Of 12 crystals of space group Cm that contain silicon, the aim was to identify one with a formation energy of -0.3392 eV/atom, to within 0.0400 eV/atom. The formation energy was obtained with PET-OMat-S in UPET, candidate by candidate. Before the search, the mean nearest-neighbour distance of every candidate was available from earlier work, and these values were tabulated as follows.

| candidate | mean nearest-neighbour distance (Å) |
|---|---|
| Si21Ge2Sn | 2.3766 |
| Ti3NbSi8 | 2.5021 |
| SiGe7 | 2.4608 |
| TaSi2C3 | 1.8051 |
| Si5Ge4C5 | 1.9230 |
| Ni7IrSi8 | 2.3050 |
| Si14GeSn | 2.3801 |
| Si6SnC | 2.1772 |
| Sr2ZnPdSi6 | 2.6321 |
| Co5Pt3Si8 | 2.3105 |
| TiNbSiGe | 2.6109 |
| Si3Sn5C2 | 2.2453 |

In selecting candidates, I relied on the trend found earlier for crystals of space group Cm that contain silicon: those with a larger mean nearest-neighbour distance mostly showed a lower formation energy.

The search began with Si3Sn5C2, which gave 0.4338 eV/atom. As the result lay above the target, Sr2ZnPdSi6 was taken next for its larger mean nearest-neighbour distance of 2.6321 Å, and it gave -0.3451 eV/atom. This was the crystal that had been sought, and the search ended there.